**A search among crystals of space group R-3 that contain oxygen for a chosen minimum direct gap**

Among 10 crystals of space group R-3 that contain oxygen, we look for a minimum direct gap of 5.601 eV, within 0.200 eV. Calculations with PBE+D3(BJ) in CP2K 2026.2 test the candidates one after another. All structures come from an earlier relaxation with PBE.

For every candidate, the mean atomic mass is known in advance:

```
candidate,mean atomic mass (u)
MgSiO3,20.1
ZnGeO3,37.2
Al2O3,20.4
ZnSnO3,46.4
KSbO3,41.8
GaInO3,46.5
KSbN2O8,26.4
Ba2MgB6O12,26.5
NaSbO3,38.5
AlGaO3,28.9
```

A rule from earlier results applies to crystals of space group R-3 that contain oxygen. Those with a higher mean atomic mass mostly have a smaller minimum direct gap. So the mean atomic mass guides the choice.

For NaSbO3, the first candidate, the calculation gives 2.703 eV. That is too low. So a crystal with a lower mean atomic mass comes next: Al2O3, whose mean atomic mass is 20.4 u. It gives 5.703 eV. That is close enough to 5.601 eV. The search ends after two runs.